### Which of the point defects in crystals that contain germanium has the wanted substitution energy

Among 10 point defects in crystals that contain germanium, find one with a substitution energy of 1.61 eV to within 0.08 eV. Each candidate needs its own PBEsol calculation in the unnamed code. Each candidate's change in volume per atom is already known from earlier work. Here they are.

| candidate | crystal structure | defect | change in volume (%) |
|---|---|---|---|
| ThNi2Ge2 | I4/mmm | Sb-doped, +0.75% biaxial strain in the (001) plane, cell of 25 atoms | 1.27 |
| CdGeP2 | I-42d | Co-doped, cell of 32 atoms | -1.80 |
| Ge | P4_32_12 | Zn-doped, cell of 48 atoms | -0.36 |
| ZrHfGe2O8 | I-4 | Ga-doped, cell of 24 atoms | 0.84 |
| Ge2Sn | P3m1 | Mn-doped, cell of 24 atoms | -2.51 |
| Si7Ge | R3 | C-doped, cell of 32 atoms | -4.47 |
| SiGe3O8 | C2 | Sb-doped, cell of 24 atoms | 5.82 |
| ZrGeO4 | P4/nbm | In-doped, cell of 24 atoms | 4.05 |
| VMo4Si2Ge | I4/mcm | Zn-doped, cell of 32 atoms | -0.24 |
| ZnGeN2 | Pna2_1 | Cu-doped, cell of 32 atoms | -0.21 |

We use a rule from earlier results for point defects in crystals that contain germanium. A larger change in volume per atom usually comes with a higher substitution energy. This guides the choice.

The first candidate is Zn-doped Ge. Its substitution energy comes out at 1.19 eV.

The result is below the target. We move to Ga-doped ZrHfGe2O8, with a larger change in volume per atom of 0.84 %. Its result is 1.63 eV.

This crystal meets the target of 1.61 eV. The search is complete.